## Search among crystals of space group R32 that contain oxygen for a set band gap

This entry records a search among 13 crystals of space group R32 that contain oxygen for one with a band gap of 3.909 eV, within 0.200 eV. Candidates are calculated one after another with WC, using FLEUR. Before these calculations, the structures had been relaxed using PBEsol. Each candidate's mean atomic mass is available beforehand and is given in the table.

| candidate | mean atomic mass (u) |
|---|---|
| AlGaO3 | 28.9 |
| HgGeO3 | 64.2 |
| ScGaO3 | 32.5 |
| ZnSnO3 | 46.4 |
| HfFe2PbO6 | 59.3 |
| LaYAl2O6 | 37.8 |
| ScAlO3 | 24.0 |
| Hf2ZnHgO6 | 71.9 |
| LuYAl2O6 | 41.4 |
| ScInO3 | 41.6 |
| AlInO3 | 38.0 |
| CsLiBi2O6 | 65.4 |
| BaHfFe2O6 | 52.4 |

For crystals of space group R32 that contain oxygen, previous results suggest that the band gap is mostly smaller when the mean atomic mass is higher, and the candidates are chosen with this in mind.

1. Starting with ScAlO3, the result is 4.374 eV.
2. The value is above the target. The next candidate has a higher mean atomic mass: AlGaO3, at 28.9 u, which gives 4.006 eV.

This is the crystal being sought, so the search ends here.